Using LDA in VASP 6.6.1, we search for the biaxial strain in its plane that gives MoS2 (single layer) a minimum direct gap of 1.380 eV, within a tolerance of 0.020 eV. Only the settings 0, +1.5, +3 and +4.5 % can actually be computed here.

Starting at 0 %, we obtain 1.867 eV. We started at the edge of the range and landed too high. From here the search can only go one way, so we try +1.5 %. This gives 1.688 eV. Drawing a straight line through the last two results, we expect the target at about +4.1 %. At +4.5 %, the nearest setting we can use, the result is 1.384 eV. That is within the tolerance, so the search ends here after three runs.